Calculations with PBEsol in VASP are made for one candidate after another, to find which of 11 germanium-doped crystals has a substitution energy of 1.6 eV within 0.1 eV. The table below lists the distance to the site's neighbours for each candidate, taken from earlier calculations.

```json
[
  {"candidate": "CoNi3Si8", "crystal structure": "Cmmm", "defect": "Ge-doped, cell of 24 atoms", "mean distance to neighbours (Å)": 2.5560},
  {"candidate": "Al2Ga3As2P3", "crystal structure": "Cm", "defect": "Ge-doped, cell of 30 atoms", "mean distance to neighbours (Å)": 2.4289},
  {"candidate": "Al4GaP5", "crystal structure": "I-4", "defect": "Ge-doped, cell of 30 atoms", "mean distance to neighbours (Å)": 2.4352},
  {"candidate": "Al4Sb3P", "crystal structure": "Pmm2", "defect": "Ge-doped, +2% biaxial strain in the (001) plane, cell of 32 atoms", "mean distance to neighbours (Å)": 2.5030},
  {"candidate": "Al4SbP3", "crystal structure": "R3m", "defect": "Ge-doped, cell of 32 atoms", "mean distance to neighbours (Å)": 2.4011},
  {"candidate": "Ga2HgTe4", "crystal structure": "I-4", "defect": "Ge-doped, cell of 35 atoms", "mean distance to neighbours (Å)": 2.6951},
  {"candidate": "Zn2SiSnO6", "crystal structure": "P2_1/c", "defect": "Ge-doped, cell of 40 atoms", "mean distance to neighbours (Å)": 1.8947},
  {"candidate": "Al3Ga3In2N8", "crystal structure": "Pm", "defect": "Ge-doped, cell of 32 atoms", "mean distance to neighbours (Å)": 1.9270},
  {"candidate": "TaVO5", "crystal structure": "P4/nmm", "defect": "Ge-doped, cell of 28 atoms", "mean distance to neighbours (Å)": 1.7439},
  {"candidate": "AlBP2", "crystal structure": "P3m1", "defect": "Ge-doped, cell of 36 atoms", "mean distance to neighbours (Å)": 2.4489},
  {"candidate": "Ga3InO6", "crystal structure": "R3", "defect": "Ge-doped, cell of 40 atoms", "mean distance to neighbours (Å)": 1.9667}
]
```

Previous calculations on germanium-doped crystals show a tendency for the substitution energy to be lower when the distance to the site's neighbours is larger, and this informs the selection.

First, Ge-doped Ga3InO6 is calculated, giving 1.9 eV. This is too high, so a crystal with a larger distance to the site's neighbours is taken next: Ge-doped Al4SbP3, whose distance to the site's neighbours is 2.4011 Å. It gives 1.6 eV. This matches the target of 1.6 eV within the tolerance, so the search is complete.